We seek, among 15 crystals of three elements, a crystal with a band gap of 2.44 eV to within 0.10 eV. Each candidate is calculated in turn with PW91, using GPAW. The geometries on which these values rest were obtained earlier by relaxation with PBE.

The table below lists the mean atomic mass, already known, for each of the candidates.

```
candidate         structure  mean atomic mass (u)
PdPtCl8                Imm2                  58.5
NbWO4                  Cmmm                  56.8
Si2SnO6                  C2                  30.1
Si3GeO8                Pmmm                  23.7
SnIBr                P4/nmm                 108.5
TiIrO4                 Cmmm                  50.7
TiSiO4               C222_1                  23.3
HfSiC2                 P3m1                  57.6
HfSi2N4                  Pm                  41.5
HfSnSe4                  Pc                 102.2
TlAgTe                 Pnma                 146.6
CsPbI3     cubic perovskite                 144.2
ScInSe3                R-3c                  79.3
AgAuSn2                P3m1                 135.6
Zn3SO2               Cmc2_1                  43.4
```

Earlier results for crystals of three elements show that those with a higher mean atomic mass mostly have a smaller band gap. This guides the choice among the candidates.

1. For the first candidate, TiIrO4, the band gap is found to be 0.00 eV.
2. Since the result falls short of the target, we turn to a lower mean atomic mass and take TiSiO4, with 23.3 u, which gives 3.81 eV.
3. A straight line through the last two results puts the target at a mean atomic mass of about 33.2 u. Of the candidates left, Si2SnO6 comes nearest, with 30.1 u, and it gives 3.26 eV.
4. As the last result is too high, we move to Zn3SO2, whose mean atomic mass is higher at 43.4 u, and obtain 1.23 eV.
5. A linear estimate through the last two points gives a mean atomic mass of about 35.5 u for the target. The remaining candidate closest to this is HfSi2N4, with 41.5 u, and the calculation gives 2.40 eV.

With this value inside the tolerance, the crystal in question has been found.